### Locating the pressure at which Na3BiSe3 (P2_13) reaches a target lattice parameter a

Search over pressure for Na3BiSe3 (P2_13). Goal: lattice parameter an 8.9595 Å ± 0.0100 Å. Each run uses PBE in GPAW 26.7.0. The available settings are limited to 0, 0.5, 1 and 2 GPa.

Starting at 1 GPa, the calculation gives 8.8995 Å. The result so far is too low, and pressure usually shortens the lattice parameters. This points to 0 GPa, which gives 9.0401 Å. A straight line through the last two runs reaches the target at about 0.57 GPa. The nearest available setting, 0.5 GPa, gives 8.9653 Å. The result lies within tolerance. Total: three runs.